Finding a target mean nearest-neighbour distance among crystals that contain iron

The question here was which of the 13 crystals that contain iron reaches a mean nearest-neighbour distance of 1.617 Å to within 0.030 Å. I used PBEsol in VASP and calculated the candidates one after the other.

For every candidate the mean atomic mass was known beforehand, as shown in the table.

```
candidate           mean atomic mass (u)
La4Fe3O10 (I4/mmm)                 51.95
LaFe2Pb2 (I4/mmm)                 133.00
TiFeO3 (R-3)                       30.34
MnFe3 (Cmmm)                       55.62
FeMo2 (CdI2 type)                  82.58
Fe3NiB2 (Cmcm)                     41.31
NdFeCoGe2 (I-4m2)                  80.86
NbAlFe2 (Heusler)                  57.89
Fe2PtRhB4 (Pm)                     56.62
Fe2P2O7 (C2/m)                     25.97
Ba2FeSnO6 (Cmmm)                   54.52
NaLaTaFeO6 (F-43m)                 49.47
MnFePd (P3m1)                      72.40
```

Earlier results for crystals that contain iron show that those with a higher mean atomic mass mostly have a larger mean nearest-neighbour distance. I used this to guide my choice.

For Fe2PtRhB4, the first candidate, I got a mean nearest-neighbour distance of 2.020 Å. The value was too high. I therefore picked Fe2P2O7, with a lower mean atomic mass of 25.97 u, and got 1.626 Å. That meets the target of 1.617 Å within the tolerance, so this is the crystal I wanted, found after two runs.